Which share of In replaced by Al gives InSe (R3m) a gap between filled and empty levels of 0.82 eV? A deviation of up to 0.02 eV is accepted. The gap between filled and empty levels is calculated with r2SCAN+D3(BJ) in the unnamed code. Runs are possible only at 0, 7.14, 12.5 and 25 %.

Start at 7.14 %. This gives 0.96 eV. The value is too high, and one point gives no direction. A second run at 25 % gives 1.18 eV.

The direction was wrong. We turn to 0 %, on the other side, which gives 0.83 eV. This meets the target, 0.82 eV, within the tolerance. The search took three runs.